This search runs through 16 crystals that contain antimony one at a time, calculating the mean nearest-neighbour distance with SevenNet-0 in SevenNet, until one gives 2.469 Å within 0.030 Å.

Known beforehand for all candidates is the mean atomic mass, given here:

| candidate | structure | mean atomic mass (u) |
|---|---|---|
| Zn2Sn2SbAs2P | C2 | 84 |
| NaSb | P2_1/c | 72 |
| InNi2Sb | P-6m2 | 88 |
| Y4NbBi2SbS14 | C2/m | 65 |
| AlIn2SbAs2 | Imm2 | 88 |
| Ga3SbAsP | P3m1 | 73 |
| In7Au4Sb | R3m | 143 |
| Sn4Bi3SbO14 | R-3m | 66 |
| La4Sb2O3 | P-6m2 | 94 |
| GaIn4Sb5 | Imm2 | 114 |
| CuSbF4 | R-3m | 44 |
| AlSb | Pa-3 | 74 |
| Sr4BiSb | I4mm | 114 |
| Al5Ga3SbP7 | Cm | 43 |
| InGeSbTe4 | I-4m2 | 117 |
| Cu2Sb | P4/nmm | 83 |

For crystals that contain antimony, earlier results link a higher mean atomic mass to a larger mean nearest-neighbour distance in most cases. Candidates are chosen with this in mind. Run 1: GaIn4Sb5, with a mean nearest-neighbour distance of 2.806 Å. This is too high, so the next candidate has a lower mean atomic mass: Zn2Sn2SbAs2P, with 84 u. It gives 2.498 Å. The search ends with this crystal.